We run VASP 6.6.1 with PBE at several values of the biaxial strain in the (100) plane until the density of Li2CoRhO4 (C2/m) lies within 0.01 g/cm³ of 5.60 g/cm³. Runs are possible only at -1.5, -1, -0.5 and 0 %, and the search therefore stays within this set.

Starting at 0 %, we find 5.56 g/cm³.

So far the value is too low. We know that stretching a crystal usually lowers its density. The next run therefore uses −0.5 % and returns 5.60 g/cm³. The result meets the target of 5.60 g/cm³ within the tolerance, so the search stops here.